Which of 10 crystals of the Cu3Au type that contain palladium has a bulk modulus of 123.70 GPa, within 3.00 GPa? The bulk modulus is calculated for one candidate at a time with PBE in VASP.

The formation energy of each candidate is known from earlier calculations and is listed in the following table.

```
candidate  formation energy (eV/atom)
Fe3Pd                           0.068
TiPd3                          -0.637
LaPd3                          -0.796
Cu3Pd                          -0.100
Ag3Pd                          -0.054
AuPd3                          -0.051
Ni3Pd                           0.029
Au3Pd                          -0.076
Pd3Pt                          -0.020
LiPd3                          -0.267
```

In crystals of the Cu3Au type that contain palladium, as earlier results show, those with a higher formation energy mostly also have a higher bulk modulus. The search is directed accordingly.

The search begins with Fe3Pd. Its bulk modulus is 161.92 GPa.

Because this is too high, the search moves to Cu3Pd, a crystal with a lower formation energy of -0.100 eV/atom. Its result is 147.22 GPa.

From the last two results, a linear estimate suggests a formation energy of about -0.369 eV/atom. We therefore calculate LiPd3, whose formation energy of -0.267 eV/atom is the closest left, and obtain 121.97 GPa.

This crystal matches the target of 123.70 GPa within the tolerance and is the one that was looked for.